### Finding the biaxial strain in the (0001) plane that gives Si3Sn (P3m1) the wanted mean nearest-neighbour distance

Calculations with PBEsol in CP2K were used to determine the biaxial strain in the (0001) plane for which Si3Sn (P3m1) reaches a mean nearest-neighbour distance of 2.4412 Å, within 0.0020 Å. The available runs are restricted to -2, -1, 0, +1 and +2 %, and intermediate settings were not computed.

At 0 %, the starting point, the result is 2.4305 Å. The value so far is too low, and since stretching a crystal usually moves its atoms apart, the next run moved to +2 %, which gave 2.4509 Å. The last two runs, joined by a straight line, suggest roughly +1.0 %, and the nearest setting we could use, +1 %, yields 2.4406 Å. The target, 2.4412 Å, is thus reached within the tolerance after three runs, and the search ends.

A complete list of these runs, in the order in which they were made, is given in the table that follows.

```
strain (%)  mean nearest-neighbour distance (Å)
0                                        2.4305
2                                        2.4509
1                                        2.4406
```